Of 11 crystals of three elements, one with a minimum optical phonon frequency of 41.80 cm⁻¹, within 5.00 cm⁻¹, is sought. Each candidate is calculated in turn with PET-OMAD-S in UPET.

Earlier calculations give the following values of bulk modulus for the candidates.

| candidate | bulk modulus (GPa) |
|---|---|
| CaY2Se4 (spinel) | 48.9 |
| W4Si3Ge5 (Imm2) | 196.5 |
| AlNiCu (P3m1) | 142.6 |
| Si4Ge5Sn (Cm) | 70.0 |
| Al6Cu2Ru (I4/mmm) | 107.5 |
| Zr3CN2 (C2/m) | 232.0 |
| Sc4InN5 (I4/mmm) | 195.4 |
| TaWB2 (R-3m) | 260.8 |
| Li3VTe4 (P-43m) | 7.0 |
| Al3PtRh2 (Cmmm) | 191.6 |
| Ti4Mo4C5 (Cm) | 216.3 |

Among crystals of three elements, a higher bulk modulus has mostly gone with a higher minimum optical phonon frequency in earlier results. The choice of candidate follows this trend.

The first candidate is Sc4InN5. Its minimum optical phonon frequency: 110.01 cm⁻¹.

The result exceeds the target. Next: Si4Ge5Sn, whose bulk modulus is lower (70.0 GPa). Result: 52.67 cm⁻¹.

Estimate (straight line, last two results): bulk modulus of 46.2 GPa. Remaining candidate closest to it: CaY2Se4, 48.9 GPa. Result: 41.42 cm⁻¹.

This meets the target of 41.80 cm⁻¹, so the search ends with this crystal.